**Adjusting thickness of a film with (100) faces to reach a set mean nearest-neighbour distance for HfGeO4 (Cmmm)**

The aim is to find the thickness of a film with (100) faces at which the mean nearest-neighbour distance of HfGeO4 (Cmmm) comes to 1.8995 Å, within 0.0006 Å, using r2SCAN calculations in the unnamed plane-wave code. Calculations can be carried out only at the following settings: 6.6, 9.9, 13.2 and 16.5 Å.

At 16.5 Å, the first run gives 1.9065 Å. With the first run at the end of the available range and its result too high, all remaining candidates lie on one side. 9.9 Å is tried next and gives 1.8977 Å.

Since the results at 9.9 Å and 16.5 Å bracket the target, 13.2 Å is tried next and gives 1.8991 Å. That result lies within the tolerance, so the search stops here after three runs.